**Selecting from crystals of the CsCl type by elastic constant C12**

Among 10 crystals of the CsCl type, we seek an elastic constant C12 of 70.2 GPa, allowing a deviation of 4.0 GPa. Calculations with PBE in GPAW proceed one candidate at a time. Previous calculations provide the volume per atom of all candidates, and the following table summarizes them.

```
candidate  volume per atom (Å³)
YMg                        27.4
ZnAu                       16.2
ScAl                       19.3
LiPd                       13.5
InI                        37.8
TlI                        39.2
AgPb                       24.5
YAg                        24.1
CaCd                       28.4
TiAu                       17.6
```

The choice of the next candidate follows a trend seen in earlier results for crystals of the CsCl type: a larger volume per atom mostly comes with a lower elastic constant C12. For TlI, our first candidate, the calculation yields 9.3 GPa. The value lies below the target. We therefore choose YMg, with a smaller volume per atom of 27.4 Å³, and obtain 36.2 GPa. This result is too low, so we turn to a crystal with a smaller volume per atom: ScAl, whose volume per atom is 19.3 Å³. It gives 69.0 GPa. With this crystal the search reaches its goal. It takes three runs in all.